The question here is what pressure brings the band gap of Si4SnC5 (P3m1) to 0.60 eV, to within 0.01 eV. Calculations with PBE in Quantum ESPRESSO answer it. The settings we could run are 0, 1.5, 3 and 6 GPa. Nothing in between was computed.

First run at 0 GPa: 0.64 eV.

First run: an extreme setting, and the value is too high. There is nothing further out in that direction, so the search moves the other way. 3 GPa gives 0.60 eV.

That meets the target of 0.60 eV within the tolerance. The search is finished.